It is asked which of 13 films that contain phosphorus has an ionisation energy of 5.632 eV, within 0.040 eV. The ionisation energy is calculated with HSE06@PBE in GPAW for one candidate at a time. The geometries had been obtained in advance by relaxation with LDA. For each candidate, the band gap has already been calculated. The values are given below.

```
candidate        crystal structure                    film  band gap (eV)
Os2P2NCl(010)                   Pc                   5.6 Å          0.703
Ba2PCl(11-20)                 R-3m                   4.6 Å          1.875
GaAlP2(100)                  P-4m2                   5.8 Å          1.080
In3AsP2(100)                  Imm2                   4.2 Å          2.264
Al2In2As3P(010)                 Cm                   6.1 Å          0.970
AlP(10-10)                wurtzite                  10.0 Å          2.578
Ga2AsP(11-20)                  R3m                   9.7 Å          1.400
AlGa2P3(11-20)                P3m1                   5.7 Å          1.069
Al3AsP2(100)                  Imm2                   3.9 Å          2.998
Si6PN5O3(110)                    –  14 Å, P at the surface          2.922
GaIn2AsP2(010)                Imm2                  12.2 Å          1.687
ZnSnP2(110)                  I-42d                   7.9 Å          1.285
GaPO4(110)                  C222_1                  14.5 Å          6.215
```

In earlier results for films that contain phosphorus, the ionisation energy mostly rises with the band gap, a larger band gap going with a higher ionisation energy. This trend guides the selection.

The calculation is first performed for Al3AsP2(100), yielding an ionisation energy of 6.392 eV. A crystal with a smaller band gap is needed because the last value is too high. The choice falls on Ba2PCl(11-20) (band gap 1.875 eV), which gives 3.332 eV. A straight line through the last two points meets the target at a band gap of about 2.719 eV. The candidate nearest to this among those left is AlP(10-10) (2.578 eV), which gives 6.162 eV. A straight line through the last two results places the target at a band gap of about 2.446 eV. Of the candidates left, In3AsP2(100) comes nearest, with 2.264 eV, and it gives 5.639 eV. The target of 5.632 eV is met within the tolerance, and the search among the crystals ends here.